Which of 9 crystals that contain iron has a degree of spin polarisation near the Fermi level of 55.3 %, within 2.0 %? Each candidate is calculated in turn. The calculations use PBE in Quantum ESPRESSO.

The volume per atom of every candidate is known from earlier calculations. It is listed below.

```
candidate,structure,volume per atom (Å³)
ZnCrGaFe,P4mm,13.451
ZnCrAlFe,P4mm,13.378
FeMo,CsCl type,13.635
FeCo,CsCl type,11.519
TiFe2BiO6,R3,11.790
FeNi3,Cu3Au type,11.149
CaFeO2,P4/mmm,11.941
Fe3Cu3Sn2,P-6m2,14.302
ZnCrInFe,P4mm,15.340
```

Earlier results for crystals that contain iron show a trend. Those with a larger volume per atom mostly have a lower degree of spin polarisation near the Fermi level. This guides the choice. The rule applies only to crystals that contain iron.

A first calculation for Fe3Cu3Sn2 gives 2.6 %.

Too low. The next pick is FeNi3, whose volume per atom is smaller, at 11.149 Å³. The result is 62.7 %.

The last two results define a straight line. It reaches the target at a volume per atom of roughly 11.537 Å³. FeCo, at 11.519 Å³, is the nearest remaining crystal. It yields 56.2 %.

This crystal is the one sought. The search ends.